A search among crystals that contain strontium for a given maximum zone-centre phonon frequency without LO shift

Which of 8 crystals that contain strontium has a maximum zone-centre phonon frequency without LO shift of 566 cm⁻¹, within 20 cm⁻¹? The maximum zone-centre phonon frequency without LO shift is calculated for one candidate at a time, with SevenNet-l3i5 in SevenNet.

For each candidate, earlier calculations provide the bulk modulus. These values are given in the table.

```
candidate            bulk modulus (GPa)
Sr2CdReO6 (Fm-3m)                 126.3
SrHfO2F2 (R3m)                    120.2
SrHfAl2O6 (P4/mmm)                188.2
Sr2Cd5Ni5 (P-6m2)                  62.5
Sr3Fe2CoO6 (P4/mmm)                94.4
BaSrHf2O6 (Fm-3m)                 160.8
SrFeCO2 (P4/mmm)                  151.4
Sr2Ni2O5 (P4/mmm)                  93.3
```

Among crystals that contain strontium, a higher bulk modulus mostly goes with a higher maximum zone-centre phonon frequency without LO shift. This follows from earlier results and guides the search. The first candidate is Sr2CdReO6. Its maximum zone-centre phonon frequency without LO shift comes out at 807 cm⁻¹. The result is above the target. The next choice is Sr2Ni2O5, with a lower bulk modulus of 93.3 GPa. It gives 580 cm⁻¹. This crystal meets the target. The search took two runs.